**Tuning the lattice parameter a of AgPtPb (Imma) through the share of Pb replaced by Mg**

To find the share of Pb replaced by Mg that brings the lattice parameter a of AgPtPb (Imma) to 5.54 Å within 0.01 Å, a series of LDA calculations was run in VASP. Calculations are, however, available only at 0, 25, 50, 75 and 100 %, so the answer must be drawn from these settings alone.

At 50 %, the calculation yields 5.49 Å.

As the value is below the target and the direction is not yet known, a second point is taken at 75 %, giving 5.48 Å.

The change moved the value away from the target, and 25 %, on the opposite side, is tried next. This yields 5.52 Å.

Since the previous step fell short, the setting is advanced to 0 %, where the result is 5.54 Å.

The target of 5.54 Å is thereby met to within the tolerance, and the search stops here.

For reference, every run is gathered in the following table, arranged in the order in which it was made.

```
share replaced (%)	a (Å)
50	5.49
75	5.48
25	5.52
0	5.54
```